This entry records the search for the pressure at which the lattice parameter a of Hf3C2 (P6_3/mmc) reaches 3.272 Å, within 0.002 Å. Each run is a SevenNet-0 calculation performed in SevenNet. Calculations are available only at the following settings: 0, 1.5, 3 and 6 GPa.

A first calculation at 0 GPa returns 3.291 Å.

So far the result is too high. It is known that pressure usually shortens the lattice parameters. The search therefore moves to 3 GPa, which yields 3.273 Å. With 3.273 Å at 3 GPa, the target is reached. The search required two runs.